Finding the biaxial strain in the (001) plane that sets the volume per atom of ZrHf2TiSi4 (Pm)

The volume per atom of ZrHf2TiSi4 (Pm) should come to 17.210 Å³, give or take 0.050 Å³. We vary the biaxial strain in the (001) plane and compute the volume per atom with r2SCAN in VASP 6.6.1. The available settings are 0, +1.5, +3 and +4.5 %. No other settings can be run.

At 0 %, the first run gives 16.591 Å³. So far the result is too low. We know that stretching a crystal usually gives it more volume. This points to +3 %, which gives 17.192 Å³. The result meets the tolerance. We stop here.